## A target effective hole mass among crystals of space group Cmcm

The question here is which of 12 crystals of space group Cmcm has an effective hole mass of 0.28 mₑ, within 0.04 mₑ. The effective hole mass is calculated for one candidate at a time with r2SCAN in GPAW.

Listed in the following table is the band gap of each candidate, as obtained in earlier calculations.

| candidate | band gap (eV) |
|---|---|
| KAuSe | 2.2 |
| TlCu2Br3 | 2.1 |
| CsYHgSe3 | 1.9 |
| ZrAl2O5 | 5.3 |
| CsAuSe | 2.1 |
| NaBr | 4.5 |
| InBr | 1.2 |
| Ta3N5 | 1.6 |
| MgTi2O5 | 3.2 |
| RbAuSe | 2.1 |
| SrTlI3 | 3.8 |
| Ca4BiAsO | 1.4 |

As earlier results for crystals of space group Cmcm show, those with a larger band gap tend to have a larger effective hole mass, which serves as a guide in choosing candidates. First, CsYHgSe3 is calculated, giving an effective hole mass of 0.50 mₑ. To bring the value down, the next candidate is Ca4BiAsO, whose band gap is smaller at 1.4 eV. The result is 0.28 mₑ. This crystal is therefore the one that was sought.